The question is at which pressure the volume per atom of SrPbBr4 (P4/nmm) reaches 28.96 Å³, within 0.30 Å³. I answered it with rev-vdW-DF2 calculations in Quantum ESPRESSO. You can't pick an arbitrary value here. Runs are possible only at 0, 2, 4 and 8 GPa.

At 0 GPa the result is 31.72 Å³. The value so far is too high. Since pressure lowers the volume per atom, the next setting to try is 4 GPa, and that gives 27.41 Å³. Drawing a straight line through the last two points puts the target near 2.6 GPa. The closest setting I can use is 2 GPa, and it gives 29.09 Å³. The result is within the tolerance around the target, which ends the search after three runs.